Calculations with RPBE in GPAW were used to find the biaxial strain in its plane at which the electron affinity of GeS (single layer) came to 3.21 eV, to within 0.01 eV. The geometries used here came from an earlier relaxation with PBE. Runs were available for -0.75, 0, +0.75 and +1.5 %, and only for these.

Starting at 0 %, the calculation returned 3.17 eV.

Too low so far. The direction could not be told from one run, so a run at -0.75 % was added, which gave 3.21 eV. This was within the tolerance, and the search ended after two runs.